Calculations with PBEsol, run in GPAW 26.7.0, are used to find the biaxial strain in the (110) plane that gives GaAs (zinc blende) a maximum zone-centre phonon frequency without LO shift of 274.25 cm⁻¹ within 1.00 cm⁻¹. Runs can be carried out at the following settings only: -2, -1, 0, +1 and +2 %.

The first run, at 0 %, gives 267.59 cm⁻¹. The result falls short of the target. To find which way to go, a further run is made at −1 %, which gives 274.31 cm⁻¹.

The target is 274.25 cm⁻¹, and this result falls within the tolerance. The search ends after two runs. Interpolating between the runs gives about −0.99 % for a value of exactly 274.25 cm⁻¹.